# Dependence of the density of ZrTi2Si2Ge (Cmmm) on pressure

Target: a density of 5.79 g/cm³ ± 0.03 g/cm³ for ZrTi2Si2Ge (Cmmm). Parameter varied: pressure. Method: PBE, GPAW. Only the settings 0, 5, 10 and 15 GPa are available for the calculations.

An initial run at 0 GPa returns 5.35 g/cm³.
At this stage the result is too low, and pressure raises the density. Setting 10 GPa is therefore run next. It gives 5.78 g/cm³.
The value is within the tolerance, which ends the search after two runs.